We look for the biaxial strain in the (0001) plane that gives TiCd2GeO6 (R3) a minimum direct gap of 2.325 eV, within 0.010 eV, using PBE calculations in Quantum ESPRESSO 7.5. The settings that can be run are -2, -1, 0, +1 and +2 %, and nothing in between.

The search begins at -1 %, which gives 2.373 eV.

The value is too high. One run alone does not tell the direction, so we try 0 % next and get 2.326 eV.

That is close enough to 2.325 eV to lie within the tolerance, so the search stops after two runs.